Which of 15 crystals of four elements has a maximum zone-centre phonon frequency without LO shift of 588.5 cm⁻¹, within 30.0 cm⁻¹? Candidates are calculated one by one, using MACE-MPA-0 in MACE.

Values of volume per atom from earlier calculations are available for all candidates and are given here.

```
candidate    structure  volume per atom (Å³)
BaZrAl2O6         Imm2                 11.33
MgZnHg2O4         Pmmm                 13.05
La2GaAgAu4        R-3m                 23.04
LiMg2In2Pd3      P-4m2                 17.18
LuFeBC            P4mm                 11.67
VAlMoGe3            Cm                 15.11
Ta3Nb4WC4         P3m1                 13.78
Hf2Mo2CN          Cmmm                 14.24
NiPtIr2Si4          Pm                 14.15
NaSbTeSe           R3m                 29.56
Lu2CoRhC2         Pmmm                 14.90
Zr4HfCN4          R-3m                 12.28
Co3PtSi2Ge2       Amm2                 12.85
Ca2ScTaO6        Fm-3m                 13.20
NiAg2PtSi4          Pm                 17.13
```

Past results for crystals of four elements suggest that a larger volume per atom mostly means a lower maximum zone-centre phonon frequency without LO shift, and this is used to guide the search.

Ca2ScTaO6 was calculated first and gives 879.6 cm⁻¹. Being too high, this points towards a larger volume per atom. The candidate LiMg2In2Pd3, with a volume per atom of 17.18 Å³, gives 329.7 cm⁻¹. The straight line through the two latest results meets the target at a volume per atom of about 15.31 Å³. Among the remaining crystals VAlMoGe3, with 15.11 Å³, is closest, and its result is 306.1 cm⁻¹. The result for VAlMoGe3 moved away from the target, contrary to the rule of thumb, so the volume per atom is not the only factor at work. Next comes Ta3Nb4WC4, chosen for its smaller volume per atom of 13.78 Å³ because the last result was too low, and it yields 605.9 cm⁻¹. This crystal meets the requirement, and no further candidates need checking.